This section determines the biaxial strain in the (0001) plane that brings the volume per atom of HfTi3CN3 (R3m) to 10.60 Å³, to within 0.02 Å³, using PBE as implemented in Quantum ESPRESSO 7.5. Calculations are available only at the settings -1, 0, +1 and +2 %.

At 0 %, the first calculation yields 10.32 Å³. The value so far is too low. Since stretching a crystal usually gives it more volume, the next run used +2 %, which gave 10.61 Å³.

This meets the target of 10.60 Å³ within the tolerance, and the search concludes after two runs. Interpolation between the runs suggests that 10.60 Å³ is reached precisely at about +1.93 %.